To find an ionisation energy of 7.922 eV within 0.100 eV among 12 films that contain germanium, candidates are calculated one at a time with r2SCAN in the unnamed code.

The table lists the band gap of each candidate from previous calculations.

```
candidate         crystal structure                     film  band gap (eV)
Li2GeO3(100)                 Cmc2_1                    4.8 Å           4.44
Cu2GeSe3(010)                    Cc                   17.9 Å           0.26
Si2GeC(11-20)                  P3m1                    8.5 Å           0.15
SiGe(001)                      C2/c          4.8 Å, H-capped           2.15
SiGeN2O(100)                   P2_1                   14.3 Å           3.61
ZrGe2O6(11-20)                P-31m                    9.8 Å           4.22
ZrGeO4(010)                    Cmmm                    6.7 Å           2.42
SiGe2Sn(100)                 Pmn2_1          6.2 Å, H-capped           1.64
Zn2GeSnAs4(100)                 I-4                    8.6 Å           0.31
GeSnSb2Te5(010)                  Cm                    6.2 Å           0.98
BaAlGeF(101)                 P4/nmm                    3.9 Å           1.03
Ge2Pb3Te5(11-20)                  –  11 Å, Ge at the surface           0.15
```

Since earlier results for films that contain germanium show that a larger band gap mostly goes with a higher ionisation energy, the choice follows this trend.

The first candidate, Si2GeC(11-20), gives 4.576 eV.

Too low. The next candidate has a larger band gap: ZrGe2O6(11-20), at 4.22 eV, gives 7.852 eV.

It is thus the crystal sought, identified after two runs.